The aim was to find the biaxial strain in the (110) plane at which LaCo2SiGe (I4mm) has a mean nearest-neighbour distance of 2.460 Å, to within 0.001 Å, using MACE-MPA-0 calculations in MACE. Calculations are available only at -2.25, -1.5, -0.75 and 0 %, so the answer is limited to these settings.

We started at 0 %, which gives 2.485 Å. The value so far is too high, and since stretching a crystal usually moves its atoms apart, the next run moved to -0.75 %, which gave 2.477 Å. The last two runs, joined by a straight line, suggest roughly -2.34 %, and the nearest setting we could use, -2.25 %, yields 2.460 Å. The target is reached at -2.25 %, with a value of 2.460 Å, after three runs.